### Volume per atom of SiC (P6_3mc) as a function of biaxial strain in the (0001) plane

The task is to find the biaxial strain in the (0001) plane at which the volume per atom of SiC (P6_3mc) reaches 10.740 Å³, within 0.020 Å³. PBE calculations in VASP provide the answer. We can run calculations only at 0, +0.5, +1 and +1.5 %.

Starting at 0 %, the result is 10.496 Å³. The current result is too low, and stretching a crystal usually gives it more volume. The search therefore tries +0.5 % next and obtains 10.591 Å³.

A straight line through the last two runs reaches the target at about +1.28 %. The nearest available setting is +1.5 %, which gives 10.784 Å³. With the target bracketed by +0.5 % and +1.5 %, the next setting is +1 %. It returns 10.687 Å³. No setting meets the tolerance. The target of 10.740 Å³ lies between the results for the neighbouring settings +1 % and +1.5 %, but neither result comes close enough. The nearer one is +1.5 %, with 10.784 Å³, and a straight line between the two results reaches the target at about +1.27 %.